The volume per atom of TaNbCo6 (P-6m2) as a function of strain along [1-100] under uniaxial stress

At which strain along [1-100] under uniaxial stress does the volume per atom of TaNbCo6 (P-6m2) come to 11.612 Å³, within 0.010 Å³? I answered this with PBEsol calculations in VASP. Runs can be done at 0, +1.2, +2.4 and +3.6 % and at no other setting.

The first run, at 0 %, gave 11.513 Å³. At this point the result was too low. It is known that stretching a crystal usually gives it more volume, and that told me which side to search on. The next setting was +2.4 %, with a result of 11.639 Å³.

The target is enclosed by the results at 0 % and +2.4 %, so the next run was at +1.2 %. That gave 11.577 Å³. This search ended without a match. +1.2 % and +2.4 % are next to each other among the available settings, and their results enclose 11.612 Å³, yet both fall outside the tolerance. I record +2.4 % as the closest, with 11.639 Å³. Interpolating linearly between them puts the target at about +1.9 %.